The target is a density of 6.29 g/cm³ for BaSrCoNiO5 (Pmmm), within 0.02 g/cm³. The setting to vary is the pressure. Each run uses PBE in VASP. The choice of setting is limited to 0, 2, 4, 6 and 8 GPa.

The calculation at 0 GPa comes first. It gives 5.98 g/cm³. So far the value is too low. Since pressure raises the density, we move to 4 GPa. The result is 6.17 g/cm³. Draw a straight line through the last two results. It meets the target near 6.5 GPa. So the next run is at 6 GPa, which gives 6.26 g/cm³. The last step went the right way, but not far enough. The next run is at 8 GPa, further on. It gives 6.34 g/cm³. No setting meets the target. The settings 6 GPa and 8 GPa are neighbours, and 6.29 g/cm³ lies between their results. Neither is close enough. The nearest is 6 GPa, which gives 6.26 g/cm³. Linear interpolation puts the target at about 6.8 GPa.